The search varies the biaxial strain in the (0001) plane until the density of states near the Fermi level of NbVCN (P3m1) matches 0.47 states/eV per atom within 0.01 states/eV per atom, using r2SCAN in VASP 6.6.1. Runs are possible at -3, -1.5, 0, +1.5 and +3 % only.

Starting at 0 %, the calculation gives 0.51 states/eV per atom. Too high so far. Since one run cannot show the direction, the search tries -3 % next, which gives 0.44 states/eV per atom. A linear estimate from the last two runs puts the target near -1.7 %. The run at -1.5 %, the closest setting available, gives 0.47 states/eV per atom. The value falls within the tolerance of the target, which ends the search.